**Locating the biaxial strain in the (100) plane at which As2Te2S (C2/m) reaches a target density**

Using GPAW 26.7.0 with PBE+D3(BJ), we locate the biaxial strain in the (100) plane at which As2Te2S (C2/m) reaches a density of 5.994 g/cm³ to within 0.010 g/cm³. The available settings are limited to -1.2, 0, +1.2 and +2.4 %.

A first run at +2.4 % gives a value of 5.698 g/cm³. The current value is too low. Since stretching a crystal usually lowers its density, the next run uses 0 % and gives 5.888 g/cm³.

A straight line through the last two runs reaches the target at about −1.3 %. The nearest available setting is −1.2 %, which gives 5.989 g/cm³. This value is within the tolerance, which ends the search.